The aim here is to find the pressure for which ZnBeS2 (P-4m2) has a lattice parameter a of 3.48 Å, within 0.01 Å, using PBEsol+D3(BJ) calculations in VASP. Runs are limited to 0, 1.5, 3 and 6 GPa, and no intermediate settings are available.

The initial calculation at 0 GPa yields 3.56 Å. Physically, pressure usually shortens the lattice parameters. As the value so far is too high, the next run was made with 3 GPa, which yields 3.52 Å. From the last two runs, a linear estimate puts the target at roughly 6.0 GPa. The run at 6 GPa, the nearest available setting, gives 3.48 Å. The deviation from the target is now within the tolerance. In all, three runs were made.